For CrO2 (P4_2/mnm), the thickness of a film with (100) faces is sought at which the mean nearest-neighbour distance amounts to 1.828 Å, with a tolerance of 0.001 Å. Calculations with vdW-DF-cx in SIESTA serve to find it. The settings open to calculation are restricted to 4.4, 6.6, 8.8 and 11 Å.

The first run, at 11 Å, gives 1.846 Å. A value that is too high was obtained in the first run, which used the end point of the range of settings. The remaining settings all lie on one side of it, and 8.8 Å is taken next. It gives 1.831 Å. The target has been approached but not reached, and the next run is accordingly made further on, at 4.4 Å. The result is 1.789 Å. With the target enclosed by the runs at 4.4 Å and 8.8 Å, the intermediate setting 6.6 Å is chosen next. It gives 1.828 Å. The deviation from the target of 1.828 Å is within the tolerance, so the search stops here, after four runs in all.